### Candidates among crystals that contain bromine with a prescribed elastic constant C13

Among 13 crystals that contain bromine, a crystal with an elastic constant C13 of 13 GPa, within 1 GPa, is sought. Calculations with PBEsol in VASP 6.6.1 are carried out for one candidate after another.

Listed below, for each candidate, is the volume per atom as obtained in earlier calculations.

```
candidate             volume per atom (Å³)
La2Br3Cl3 (P-6)                     27.780
NaLiBr2 (P4/mmm)                    23.220
Li4BrN (R-3m)                       13.406
Cs3I2Br (P4/mmm)                    43.361
Rb2IBrO6 (R3m)                      17.856
SrHBr (P4/nmm)                      20.878
Ca2BrCl3 (P-6m2)                    34.271
K2IBr (P4/mmm)                      39.514
Cs3Rb2I3Br2 (I4/mmm)                49.516
Rb3I2Br (P4/mmm)                    38.851
Zn2CdBr4F2 (I4/mmm)                 24.397
K3I2Br (P4/mmm)                     35.466
Cs2BrCl (R-3m)                      43.758
```

The choice was guided by earlier results for crystals that contain bromine, in which the elastic constant C13 is mostly lower where the volume per atom is larger.

The search begins with Cs3Rb2I3Br2, which gives 3 GPa. With the result too low, Rb3I2Br is taken next, as its volume per atom of 38.851 Å³ is smaller. It gives 6 GPa. The straight line through the two latest results indicates a volume per atom of about 13.966 Å³. Among those left, Li4BrN, at 13.406 Å³, is nearest. It yields 17 GPa. A straight line through the last two results puts the target at a volume per atom of about 22.659 Å³. Of the remaining candidates, NaLiBr2 comes closest with 23.220 Å³, and it gives 12 GPa. The target 13 GPa is thereby met, so this crystal was taken as the one looked for.